The task is to find the thickness of a film with (110) faces at which the density of states near the Fermi level of Al2CoRh (P4/mmm) reaches 0.95 states/eV per atom, within 0.03 states/eV per atom. PBE calculations in the unnamed plane-wave code provide the answer. The setup permits calculations at 4.2, 6.2, 8.3 and 10.4 Å and at no other settings.

At 8.3 Å, the first run yields 0.50 states/eV per atom.

With the value too low and only one run done, we test 10.4 Å to find the direction. It returns 0.46 states/eV per atom.

The direction is wrong. A run on the other side, at 6.2 Å, yields 0.56 states/eV per atom.

We need to go further in the same direction and run 4.2 Å, which returns 0.97 states/eV per atom.

The result lies within the tolerance, which ends the search after four runs.